This search targets a mean nearest-neighbour distance of 2.5481 Å, within 0.0020 Å, for AlPt (P2_13). The variable is the thickness of a film with (001) faces, and r2SCAN calculations in VASP 6.6.1 supply each value. Only the settings 4.9, 7.3, 9.7 and 12.2 Å enter the calculations, so the answer must come from among them.

At 9.7 Å, the first calculation yields 2.5376 Å.

This is too low, and a single run does not show which way to go, so a second run follows at 4.9 Å. It gives 2.5023 Å.

The last step goes the wrong way, so the next run lies on the other side, at 12.2 Å, and gives 2.5467 Å.

This meets the target of 2.5481 Å within the tolerance, so no further runs are needed.